One of 13 crystals of space group C2/m is wanted whose transverse speed of sound is 2.91 km/s within 0.10 km/s. The transverse speed of sound comes from PET-OMat-S runs in UPET 0.3.1, one crystal per run. Previous calculations provide the mean nearest-neighbour distance for each candidate, shown in the table.

| candidate | mean nearest-neighbour distance (Å) |
|---|---|
| Sr3Ru2S7 | 2.52 |
| TaGaO4 | 1.91 |
| Hf3VO8 | 2.02 |
| Sc2AlInN4 | 2.17 |
| Sr2CaMgCu4Sb4 | 2.79 |
| Ru2W3Si10 | 2.53 |
| TaAg5 | 2.85 |
| Na2CoPbO4 | 2.23 |
| Li3Al2NiO6 | 1.95 |
| Co4Ru | 2.48 |
| CoCu4 | 2.51 |
| La2AlFeO6 | 2.03 |
| Pb7TeSe6 | 3.11 |

Guide for the choice: in earlier results for crystals of space group C2/m, the transverse speed of sound was mostly lower where the mean nearest-neighbour distance was larger. We start with TaGaO4 and obtain 3.06 km/s. Since that is too high, Li3Al2NiO6, with a larger mean nearest-neighbour distance of 1.95 Å, is next. Result: 4.68 km/s. Li3Al2NiO6 gives a result further from the target than its mean nearest-neighbour distance would suggest. The mean nearest-neighbour distance is not all that counts, and the search goes on. Since that is too high, Sr3Ru2S7, with a larger mean nearest-neighbour distance of 2.52 Å, is next. Result: 2.12 km/s. A straight line through the last two results puts the target at a mean nearest-neighbour distance of about 2.34 Å. Nearest among the rest is Na2CoPbO4 (2.23 Å), which gives 2.87 km/s. This crystal matches the target value 2.91 km/s, so the search stops after four runs.